The task is to find a crystal with a formation energy of -0.894 eV/atom, within 0.100 eV/atom, among 13 crystals that contain lanthanum. The formation energy of each candidate is computed separately with PBEsol in VASP 6.6.1. Values of mean nearest-neighbour distance for the candidates, known from earlier calculations, are given in the table.

| candidate | structure | mean nearest-neighbour distance (Å) |
|---|---|---|
| Ba2LaAg3O7 | Pmmm | 2.21 |
| LaScTa2O8 | P2 | 1.98 |
| La4SeS3 | Pm-3m | 2.93 |
| LaY2AlO6 | P3m1 | 2.18 |
| LaAgSO | P4/nmm | 2.50 |
| Ca3La3CdPb | R-3m | 3.48 |
| CsLaSi4 | Pmmm | 2.70 |
| LaNiPtSi2 | I4mm | 2.51 |
| LaHg3 | Cu3Au type | 3.31 |
| La3GaN4 | Pm-3m | 2.55 |
| La2AlBiO6 | Fm-3m | 2.10 |
| La2ScAlO6 | R-3 | 2.02 |
| La2FeRuSi2 | P-4m2 | 2.59 |

Earlier results for crystals that contain lanthanum show that those with a larger mean nearest-neighbour distance mostly have a higher formation energy. This guides the choice of the next candidate.

The first run concerns LaAgSO and gives -2.075 eV/atom.

The result falls short of the target. We therefore choose CsLaSi4, whose mean nearest-neighbour distance is larger (2.70 Å), and obtain -0.262 eV/atom.

From the last two results, a linear estimate gives a mean nearest-neighbour distance of roughly 2.63 Å. Among the candidates left, La2FeRuSi2 is nearest with 2.59 Å. The result is -0.702 eV/atom.

Drawing a straight line through the last two points gives a target mean nearest-neighbour distance of about 2.54 Å. The candidate closest to this is La3GaN4, with 2.55 Å. It yields -0.851 eV/atom.

The condition is satisfied, and the search is complete after four runs.